The task here is to pick out, from 12 crystals that contain calcium, one with a shear modulus of 73 GPa to within 3 GPa. The shear modulus is calculated one crystal after another, using r2SCAN+rVV10 in the unnamed code. Earlier calculations give the formation energy of every candidate, listed below.

| candidate | structure | formation energy (eV/atom) |
|---|---|---|
| Ca2PbO4 | Pbam | -2.43 |
| Ca2SnO4 | Pbam | -2.80 |
| Ca2ZrTiO6 | P4/mmm | -3.43 |
| Ca4SnPbO8 | P2/m | -2.61 |
| CaZr2PbO6 | Cmmm | -3.15 |
| CaPb3I8 | P-3m1 | -1.29 |
| CaHfAl2O6 | P4/mmm | -3.26 |
| Ca3SnO | Pm-3m | -1.85 |
| Ca4Bi2O | I4/mmm | -1.76 |
| SrCaZr2O6 | Cmmm | -3.60 |
| CaPd5Se | P4/mmm | -0.45 |
| CaBe3O4 | I-42m | -2.78 |

Among crystals that contain calcium, a higher formation energy has mostly gone with a lower shear modulus in earlier results, so the search uses that as a guide.

1. Candidate 1 is CaZr2PbO6, with a shear modulus of 90 GPa.
2. That's too high, so next is a crystal with a higher formation energy: CaBe3O4, at -2.78 eV/atom. It gives 65 GPa.
3. A linear estimate from the two most recent results suggests a formation energy of approximately -2.90 eV/atom. The nearest remaining candidate is Ca2SnO4, with -2.80 eV/atom, which yields 73 GPa.

That is the one. Finished after three runs.